Biaxial strain in the (001) plane needed for the target volume per atom of Cu3Pd (Cu3Au type)

Goal: the biaxial strain in the (001) plane at which the volume per atom of Cu3Pd (Cu3Au type) reaches 12.28 Å³, within 0.02 Å³. Calculations with PBEsol in VASP 6.6.1 answer this. The available settings are limited to -2, -1, 0, +1 and +2 %.

The first run, at 0 %, gives 12.22 Å³.

So far the result is too low, and stretching a crystal usually gives it more volume. The search therefore moves to +1 %, giving 12.29 Å³.

That lies within tolerance of the target of 12.28 Å³. The search ends after two runs.